For ZrTi3Si4 (Cmc2_1), the goal is a strain normal to the plane of -1.215 %, with a tolerance of 0.200 %. The setting to vary is the biaxial strain in the (100) plane, and each run is an r2SCAN calculation in the unnamed code. The available runs cover -3, -1.5, +1.5 and +3 % and nothing in between.

We start at -1.5 % and obtain 1.057 %. It is known that a crystal that is stretched in a plane usually gets thinner across it. With the current value too high, the search moves to +1.5 % and obtains -1.078 %. The value meets the target of -1.215 % within the tolerance. The search is complete after two runs.